**Selection of a crystal from crystals of space group C2/c that contain sulfur by its minimum direct gap**

Which of 9 crystals of space group C2/c that contain sulfur has a minimum direct gap of 2.17 eV, within 0.10 eV? This was determined by calculating the minimum direct gap of one candidate at a time in GPAW 26.7.0 with HSE06@PBE. Structural relaxation was done separately with PBEsol, and the relaxed structures were used as input.

For each candidate, the mean atomic mass is already available:

| candidate | mean atomic mass (u) |
|---|---|
| Pb2TeS5 | 88 |
| KSbS2 | 56 |
| InAuS3 | 82 |
| BaS2 | 67 |
| ZnAg2C4S4N4 | 34 |
| La2SO6 | 45 |
| SrC2S2N2 | 29 |
| Na3BS3 | 25 |
| SbS2 | 62 |

Since earlier results for crystals of space group C2/c that contain sulfur show that a smaller minimum direct gap is mostly found together with a higher mean atomic mass, the candidates were chosen accordingly.

For ZnAg2C4S4N4, taken as the first candidate, 4.35 eV is obtained.

Too high a value is obtained, so the search moves to a higher mean atomic mass. SbS2, at 62 u, gives 1.23 eV.

Taking the last two results as a straight line, the target corresponds to a mean atomic mass of roughly 54 u. KSbS2 (56 u) is the nearest remaining candidate, and 2.13 eV is obtained for it.

The search therefore stops here, since this is the crystal that was sought.